The question here is at which biaxial strain in the (0001) plane the maximum zone-centre phonon frequency without LO shift of ScTe (NiAs type) reaches 213.9 cm⁻¹, within 0.5 cm⁻¹. We answer it with calculations using PBE in CP2K. Calculations are available only at the following settings: 0, +1, +2 and +3 %.

The first run, at 0 %, gives 218.2 cm⁻¹. The first run was made at an extreme setting, and the result was above the target. Only one side of the range is left to try. With +2 % the value is 209.8 cm⁻¹. From a linear estimate based on the last two runs, the target should lie at about +1.0 %. Running at +1 %, the closest available setting, gives 213.8 cm⁻¹. Since this is within the tolerance, the search is complete.